### Choice of pressure for a required volume per atom in ZnPb2S3 (P-3m1)

Task: find the pressure at which the volume per atom of ZnPb2S3 (P-3m1) reaches 22.62 Å³, within 0.04 Å³. Calculations use PBE in VASP. The calculations cover 0, 0.5, 1, 1.5 and 2 GPa. No other settings are available.

The first run is at 0 GPa. It gives 23.32 Å³. Current result: too high. From physics, pressure lowers the volume per atom. So the search moves to 0.5 GPa. Result: 23.12 Å³.

Moving the right way, but not yet there. Next run: 1.5 GPa. It gives 22.77 Å³. By a straight line through the last two results, the target lies at about 1.93 GPa. Closest setting: 2 GPa. It gives 22.60 Å³. The target was 22.62 Å³. This result is within the tolerance, so the search stops.